Calculations with PBE in VASP 6.6.1 were used to find the biaxial strain in the (100) plane at which NbRu3O8 (Cmmm) attains a mean nearest-neighbour distance of 1.9785 Å, within 0.0010 Å. Calculations can be performed only at the following settings: -2, -1, 0, +1 and +2 %.

A first run was made at 0 % and gave 1.9691 Å. Because stretching a crystal usually moves its atoms apart, a value that is too low indicates on which side the next setting should lie. Accordingly, +2 % was tried, with a result of 1.9791 Å. This result is within the tolerance, so the search was concluded.